Finding the share of Ga replaced by Al that gave GaInSb2 (C222) a set lattice parameter a

Calculations with PBEsol in VASP 6.6.1 were used to find the share of Ga replaced by Al that brought the lattice parameter a of GaInSb2 (C222) to 6.331 Å, within 0.001 Å. The runs were limited to 0, 33.3, 66.7 and 100 %. No other settings were possible.

The first run, at 33.3 %, gave 6.324 Å. Too low. With only one point the direction was not known, so a second run followed at 66.7 %, giving 6.331 Å. The search ended here, since the result was inside the tolerance. Total: two runs.